The target was a lattice parameter c of 3.86 Å, within 0.01 Å, for Ta2O5 (Pmmn), to be reached by choosing the pressure. The calculations were done with PBE in VASP. The settings open to the runs were limited to 0, 3, 6 and 12 GPa.

A first run was made at 0 GPa, giving 3.91 Å. At this point the result was too high. It is known that pressure usually shortens the lattice parameters, so the search moved to 3 GPa. This gave 3.88 Å. A straight line through the last two runs reached the target at about 5.0 GPa. The nearest available setting was 6 GPa, which gave 3.86 Å. The result matched the target of 3.86 Å within the tolerance, and no further runs were made.